Using PBE in the unnamed plane-wave code, runs at several settings of the biaxial strain in the (001) plane are made until the mean nearest-neighbour distance of HfTiFe2H2 (Amm2) lies within 0.0020 Å of 1.8634 Å. Calculations are available only at -1.6, -0.8, 0, +0.8 and +1.6 %.

A first calculation at −1.6 % gives 1.8543 Å. Given that stretching a crystal usually moves its atoms apart and that the present value is too low, the next run uses 0 %. Its result is 1.8698 Å.

From a linear estimate through the last two points, the target lies at about −0.66 %. The run at the nearest available setting, −0.8 %, gives 1.8620 Å. This run is within the tolerance, and the search concludes after three runs.